The task is to find the biaxial strain in the (001) plane that gives ZrTiO4 (Cmmm) a density of 4.742 g/cm³. The result may differ from the target by 0.010 g/cm³. Each run uses LDA in VASP. Calculations are available only at 0, +1.2, +2.4 and +3.6 %.

The first setting tried is +2.4 %. The calculation gives 4.819 g/cm³. The current value is too high. From physics, stretching a crystal usually lowers its density. The search therefore moves to +3.6 %. This run gives 4.739 g/cm³.

The result falls inside the tolerance. The search is complete. Exactly 4.742 g/cm³ would lie at about +3.55 %. This follows from interpolating between the runs.